I wanted one of 17 crystals that contain calcium with a band gap of 2.7 eV, within 0.2 eV. The candidates were calculated one by one with PBEsol in CP2K. The table below lists the mean nearest-neighbour distance of each candidate, as known from earlier calculations.

```
candidate,mean nearest-neighbour distance (Å)
Ca6SnO8 (Fm-3m),2.27
Ca3P2 (P-3m1),2.88
Ca2ZrTiO6 (Fm-3m),2.12
CaTi2PbO6 (P4mm),2.02
Ca2ZrTiO6 (P4mm),2.03
Ca3SiO (Pm-3m),2.53
Ca2BrN (R-3m),2.60
CaGeO3 (cubic perovskite),2.05
CaAgP (P-62m),2.74
KCaCO3F (P-6m2),1.78
CaSn3 (Cu3Au type),3.37
CaIr2As2 (I4/mmm),2.62
BaCaF4 (R-3m),2.43
Ca2SO (P4/mmm),2.66
CaHfTe3 (Pnma),2.91
CaCO3 (R-3c),1.51
CaNb2PbO6 (P4/mmm),2.16
```

For crystals that contain calcium, earlier results suggest that those with a larger mean nearest-neighbour distance mostly have a smaller band gap. That helps narrow down which candidate to try. The first candidate is Ca2SO, and its band gap comes out at 2.3 eV. Too low means going to a smaller mean nearest-neighbour distance. For Ca2BrN (mean nearest-neighbour distance 2.60 Å) the result is 2.6 eV. So the answer is Ca2BrN, with 2.6 eV (2.7 eV wanted), found after two runs.